The question is which biaxial strain in the (001) plane brings the volume per atom of Ga2O3 (C2/m) to 10.768 Å³, within 0.030 Å³. It is answered with PBEsol in VASP. The data set covers 0, +1.2, +2.4 and +3.6 % and no other settings.

Run 1 is at 0 %. The result is 10.579 Å³.
The last value was too low. It is known that stretching a crystal usually gives it more volume. The next run therefore uses +2.4 %, and the result is 10.938 Å³.
A straight line through the last two runs reaches the target at about +1.3 %. The nearest available setting is +1.2 %. It gives 10.754 Å³.
This is within the tolerance. The search ends here.